For ZnCN2 (I-42d), we look for the share of N replaced by P at which the band gap comes to 3.71 eV within 0.10 eV. All runs use BLYP and are done in SIESTA. We took structures that had already been relaxed with HSE06. Runs can be done at 0, 12.5, 50, 75 and 100 %, but not at any setting in between or beyond.

A first calculation at 12.5 % yields 2.73 eV. The value is below the target, but one run alone cannot tell us which way to move. A second run at 50 % gives 1.74 eV.

Going this way did not help, so we try the other side at 0 % and get 3.78 eV. That falls close enough to 3.71 eV, and the search is done.